### Ionisation energy of Bi5SbTe9 (single layer) as a function of biaxial strain in its plane

Task: find the biaxial strain in its plane that brings the ionisation energy of Bi5SbTe9 (single layer) to 5.318 eV (tolerance 0.006 eV). Method: PBEsol, program: VASP 6.6.1. The calculations are restricted to the settings -1, -0.5, 0, +0.5 and +1 %.

Starting at −1 % gives 5.197 eV. The first run used a setting at one end of the range, and its value was too low. Only settings on one side remain, so the next run uses 0 %. It gives 5.258 eV. A straight line through the last two runs reaches the target at about +0.98 %. The nearest available setting is +1 %, which gives 5.314 eV. The tolerance is met, so no further run is needed.

The table below collects every run described so far, in the sequence in which they were performed.

| strain (%) | ionisation energy (eV) |
|---|---|
| −1 | 5.197 |
| 0 | 5.258 |
| 1 | 5.314 |